**Screening of crystals that contain aluminium for a chosen value of the maximum zone-centre phonon frequency without LO shift**

This search targets a maximum zone-centre phonon frequency without LO shift of 756.38 cm⁻¹ (within 20.00 cm⁻¹) among 8 crystals that contain aluminium. I calculate candidates one by one with PET-MAD-S 1.6+D3(BJ) in UPET.

The volume per atom of each candidate is known from earlier calculations and is listed in the table below.

| candidate | structure | volume per atom (Å³) |
|---|---|---|
| AlB7As8 | Imm2 | 19.4 |
| Y6AlInN8 | C2/m | 13.4 |
| Al3GaB2N6 | P1 | 8.7 |
| Al4GaP5 | Imm2 | 20.2 |
| LiZrAlPd | F-43m | 15.6 |
| AlInAsP | R3m | 23.9 |
| AlGa2InSb4 | P3m1 | 30.0 |
| Al2In2BAs5 | Cm | 22.4 |

Among crystals that contain aluminium, a larger volume per atom has mostly gone with a lower maximum zone-centre phonon frequency without LO shift in earlier results, and I rely on this to choose among the candidates.

I start with Al4GaP5, whose maximum zone-centre phonon frequency without LO shift comes out as 458.53 cm⁻¹.

With the result below the target, I move to Y6AlInN8, whose volume per atom of 13.4 Å³ is smaller. The calculation gives 633.36 cm⁻¹.

The value lies below the target, so I select Al3GaB2N6, with a smaller volume per atom of 8.7 Å³. I find 921.18 cm⁻¹.

I conclude the search after three runs without finding the wanted crystal. The search rule, together with the computed values, places the required volume per atom between 8.7 Å³ and 13.4 Å³, and none of the candidates not yet tried lies there. Of all results, the value for Y6AlInN8, 633.36 cm⁻¹, came closest.